The task was to find, among 13 crystals of two elements, one whose density was 15.01 g/cm³ within 0.60 g/cm³. Candidates were calculated one at a time with EAM in LAMMPS 22 Jul 2025. Below is the mean atomic mass of each candidate, which was known before the search.

| candidate | mean atomic mass (u) |
|---|---|
| AgMo4 (Fmmm) | 98.33 |
| MgAl (P2/m) | 25.64 |
| CuPt3 (Cmmm) | 162.20 |
| Pt4W (I4/m) | 192.83 |
| ZrTi5 (P-62m) | 55.09 |
| AlPb (R-3m) | 117.09 |
| TiW (R-3m) | 115.85 |
| FeNi (Pmm2) | 57.27 |
| Ta3W (Fm-3m) | 181.67 |
| Fe3Pd (P-3m1) | 68.49 |
| MgAg3 (Cu3Au type) | 86.98 |
| Ni2Cu3 (C2/m) | 61.60 |
| Ta4Ag (I4/mmm) | 166.33 |

Among crystals of two elements, earlier results had shown that the density was mostly higher where the mean atomic mass was higher. We used this to pick candidates.

We started with Fe3Pd, which gave 8.90 g/cm³.

Too low: the next choice was AlPb, whose mean atomic mass was higher at 117.09 u. The result was 7.84 g/cm³.

The step to AlPb led away from the target, against expectation, so the mean atomic mass did not tell the whole story. The search continued. To bring the value up, we picked Ta3W, with a higher mean atomic mass of 181.67 u, and obtained 17.40 g/cm³.

The linear estimate pointed to a mean atomic mass of about 165.53 u. Among the remaining candidates, Ta4Ag was nearest with 166.33 u, and it gave 15.17 g/cm³.

This was the crystal the search had been looking for, found after four runs.